## Selecting by mean nearest-neighbour distance among crystals of space group I4/mmm

Among 14 crystals of space group I4/mmm, I wanted to find one with a mean nearest-neighbour distance of 2.3499 Å, allowing 0.0400 Å. Rather than calculating all of them, I computed the mean nearest-neighbour distance with r2SCAN+rVV10 in VASP for one candidate after another.

The following table shows the mean atomic mass for each candidate, known in advance.

```
candidate	mean atomic mass (u)
SrLi2Ta2O7	47.9
PdPb2	173.6
PdPt2	165.5
LaNi2Ge2	80.3
TiH2	16.6
CaC2	21.4
Ba2ScGaO4F2	49.1
LiCl	21.2
Hf2CS2	86.6
ScCu2	57.3
Al2SeO2	33.0
InCl	75.1
MoAs2	81.9
Ni2IrSi6	53.1
```

In earlier results for crystals of space group I4/mmm, the mean atomic mass and the mean nearest-neighbour distance have mostly risen together, a higher mean atomic mass going with a larger mean nearest-neighbour distance. I follow this trend in picking the next candidate.

I began with LaNi2Ge2, for which the mean nearest-neighbour distance comes out as 2.5421 Å. This is too high, so I turned to a crystal with a lower mean atomic mass: Ni2IrSi6, whose mean atomic mass is 53.1 u. It gives 2.3489 Å. With 2.3489 Å, Ni2IrSi6 lies within the tolerance of the target, and the search ends after two runs.